### Selection from crystals that contain indium on the basis of maximum zone-centre phonon frequency without LO shift

The task is to find which of 12 crystals that contain indium has a maximum zone-centre phonon frequency without LO shift of 589 cm⁻¹, to within 20 cm⁻¹. The maximum zone-centre phonon frequency without LO shift is calculated for one candidate at a time with LDA in VASP 6.6.1. The table below lists the mean nearest-neighbour distance of every candidate, as obtained in earlier calculations.

| candidate | structure | mean nearest-neighbour distance (Å) |
|---|---|---|
| ScInN2 | P4/mmm | 2.258 |
| InN | rock salt | 2.306 |
| InP | wurtzite | 2.523 |
| In2SbAs | P-4m2 | 2.678 |
| AlInAs2 | R3m | 2.483 |
| InAgO2 | R-3m | 2.065 |
| InAgSe2 | P-4m2 | 2.572 |
| AlInO3 | R3c | 1.920 |
| ScInO3 | P3m1 | 2.098 |
| In4AsP3 | Pmm2 | 2.536 |
| LiInO2 | P6_3/mmc | 1.859 |
| LaIn3 | Cu3Au type | 3.292 |

For crystals that contain indium, previous results indicate that the maximum zone-centre phonon frequency without LO shift is mostly lower where the mean nearest-neighbour distance is larger. The choice of the next candidate follows this trend. The first candidate is In2SbAs, with a maximum zone-centre phonon frequency without LO shift of 206 cm⁻¹. This is below the target, so a crystal with a smaller mean nearest-neighbour distance was chosen next: InAgO2, whose mean nearest-neighbour distance is 2.065 Å. It gives 627 cm⁻¹. The last two results, joined by a straight line, point to a mean nearest-neighbour distance of about 2.120 Å. ScInO3, with 2.098 Å, is the closest remaining candidate and gives 575 cm⁻¹. This crystal meets the requirement, and no further candidates need checking.